Among 10 films with (100) faces, we seek an electron affinity of 4.81 eV, within 0.08 eV. Each trial is one HSE06@PBE calculation in GPAW. Structures: relaxed with PBEsol before the calculations reported here.

Start from band gap, known for each candidate from earlier calculations.

| candidate | crystal structure | film | band gap (eV) |
|---|---|---|---|
| LaTaSi2O8(100) | I-4m2 | 10.3 Å | 4.9 |
| AlIn2SbP2(100) | Imm2 | 4.2 Å | 2.0 |
| Te8S(100) | C2 | 3.7 Å | 1.7 |
| Hf3Sn2O10(100) | – | 9 Å, Sn at the surface | 1.9 |
| YAgTe2(100) | P-42_1m | 10.4 Å | 1.3 |
| Ba2ZrS4(100) | I4/mmm | 9.9 Å | 2.4 |
| AlGa3O6(100) | – | 12 Å, Al at the surface | 4.3 |
| Al2GaAs2P(100) | Imm2 | 5.9 Å | 0.9 |
| Ag2GeS3(100) | Cmc2_1 | 17.5 Å | 1.9 |
| KNa2H3S3(100) | – | 11 Å, K at the surface | 3.9 |

Earlier results for films with (100) faces show band gap and electron affinity mostly moving in opposite directions: a larger band gap, a smaller electron affinity. The next candidate is chosen accordingly. The first candidate is AlIn2SbP2(100), with an electron affinity of 3.43 eV. Too low, so the next pick has a smaller band gap: Al2GaAs2P(100), 0.9 eV, giving 4.84 eV. This is the crystal sought, found after two runs.